The substitution energy of 14 phosphorus-doped crystals that contain nitrogen is not yet known. One with 3.4 eV, within 0.1 eV, is wanted. They are calculated one at a time with SevenNet-l3i5 in SevenNet 0.13.0.

Earlier calculations provide the distance to the site's neighbours of every candidate. The table shows them.

| candidate | crystal structure | defect | mean distance to neighbours (Å) |
|---|---|---|---|
| Nb4N5 | I4/m | P-doped, cell of 36 atoms | 2.390 |
| NaCNO | R3m | P-doped, cell of 32 atoms | 1.592 |
| AlGa5N6 | Cm | P-doped, cell of 36 atoms | 2.201 |
| Hf4InN3 | P6_3/mmc | P-doped, cell of 48 atoms | 2.433 |
| Ta3Al3N8 | R-3m | P-doped, cell of 28 atoms | 2.310 |
| GaN | wurtzite | P-doped, cell of 36 atoms | 2.200 |
| AlB5N6 | Cm | P-doped, cell of 48 atoms | 1.864 |
| ZrHf2CN | R3m | P-doped, cell of 35 atoms | 2.482 |
| Ti2CN | R-3m | P-doped, cell of 28 atoms | 2.324 |
| TaNbN2 | Pmm2 | P-doped, cell of 32 atoms | 2.376 |
| HfTi4N5 | R-3m | P-doped, cell of 40 atoms | 2.307 |
| Zr2AlN | P6_3/mmc | P-doped, cell of 32 atoms | 2.444 |
| Ta5NbN3 | Cm | P-doped, cell of 27 atoms | 2.369 |
| Hf2SN2 | P6_3/mmc | P-doped, cell of 30 atoms | 2.948 |

Earlier results on phosphorus-doped crystals that contain nitrogen give a trend. Where the distance to the site's neighbours is larger, the substitution energy is mostly lower. The choice of candidate follows it. P-doped AlGa5N6 goes first and gives 3.0 eV. This is below the target. A candidate with a smaller distance to the site's neighbours is needed, and P-doped GaN (2.200 Å) is chosen. It gives 2.6 eV. The result for P-doped GaN moved away from the target, against the rule of thumb. So the distance to the site's neighbours is not all that counts. The search goes on. As the value falls short of the target, a crystal with a smaller distance to the site's neighbours is chosen next. This is P-doped AlB5N6, at 1.864 Å, and the result is 3.3 eV. This crystal meets the target of 3.4 eV. The search stops here.